**Finding the thickness of a film with (101) faces at which MoGe2 (I4/mmm) has the desired density of states near the Fermi level**

The task is to find the thickness of a film with (101) faces that gives MoGe2 (I4/mmm) a density of states near the Fermi level of 0.48 states/eV per atom within 0.02 states/eV per atom. Each run is a PBE calculation in Quantum ESPRESSO. Runs are restricted to the following settings: 6.2, 9.3, 12.4 and 15.5 Å.

At 9.3 Å, the first calculation gives 0.57 states/eV per atom. The value is above the target. With a single point the direction is unknown, so I tried 12.4 Å next, which gives 0.54 states/eV per atom.

That moved toward the target without reaching it, so the next run is at 15.5 Å. It gives 0.48 states/eV per atom. With this result inside the tolerance, the search is complete after three runs.